For TaNbCo6 (P4/mmm), we search for the pressure that brings the density of states near the Fermi level to 0.956 states/eV per atom, allowing a deviation of 0.005 states/eV per atom. All runs use PBE in FLEUR. Only the following settings are available for runs: 0, 4, 8, 12 and 16 GPa.

At 0 GPa, the starting point, the result is 0.996 states/eV per atom. The result at the extreme setting exceeds the target, which leaves settings on a single side. Of these, 4 GPa is the next to run, and it returns 0.967 states/eV per atom. The change was in the right direction but too small. Going further, to 8 GPa, we find 0.941 states/eV per atom. We are left with two neighbouring settings, 4 GPa and 8 GPa, whose results bracket the target of 0.956 states/eV per atom without either falling within the tolerance. The closer result belongs to 4 GPa: 0.967 states/eV per atom. A straight line through both results meets the target at about 5.7 GPa.